We determine, with GFN1-xTB in tblite 0.8.0, the biaxial strain in the (0001) plane at which Si5Ge2Sn (P3m1) attains an in-plane stress of 2.2 GPa to within 0.2 GPa. The accessible settings are restricted to -1.6, -0.8, +0.8 and +1.6 %.

We begin at −0.8 % and obtain −1.2 GPa.

The result so far is too low. Given that more stretching needs more tensile stress, +1.6 % is run next and yields 2.3 GPa.

With this result within tolerance, the search for 2.2 GPa ends.

Between the runs, interpolation gives about +1.531 % for exactly 2.2 GPa.